## Matching a set Young's modulus within crystals that contain hafnium

Using SevenNet-l3i5+D3(BJ) in SevenNet, the Young's modulus is calculated candidate by candidate until one of the 14 crystals that contain hafnium comes within 7 GPa of 52 GPa.

From earlier calculations, the candidates have the following values of the mean nearest-neighbour distance.

| candidate | structure | mean nearest-neighbour distance (Å) |
|---|---|---|
| Zr3Hf2O10 | R-3m | 2.1933 |
| Zr2HfSe6 | C2/m | 2.6800 |
| Hf3TiSe8 | P1 | 2.6049 |
| RbHf2AlS4O2 | Cmmm | 2.2475 |
| HfSiC2 | P6_3mc | 1.9669 |
| HfTiPb2O6 | P4mm | 2.0587 |
| Hf2NiPtGe2 | P-4m2 | 2.5455 |
| SrHf2PbO6 | Fm-3m | 2.2348 |
| HfSe2 | CdI2 type | 2.6695 |
| Zr2Hf3S10 | C2/m | 2.5429 |
| Y2HfTiO7 | Imma | 2.0561 |
| Ca2HfSnO6 | P2_1/c | 2.1273 |
| HfS2 | P6_3mc | 2.5368 |
| Hf3N4 | Fd-3m | 2.1053 |

Among crystals that contain hafnium, a larger mean nearest-neighbour distance has mostly gone with a lower Young's modulus in earlier results, and the search uses this as a guide.

The first candidate is Hf2NiPtGe2, and its Young's modulus comes out as 128 GPa. Too high. The search turns to Zr2HfSe6, whose mean nearest-neighbour distance of 2.6800 Å is larger, and finds 53 GPa. The search ends here, since this crystal meets the target of 52 GPa.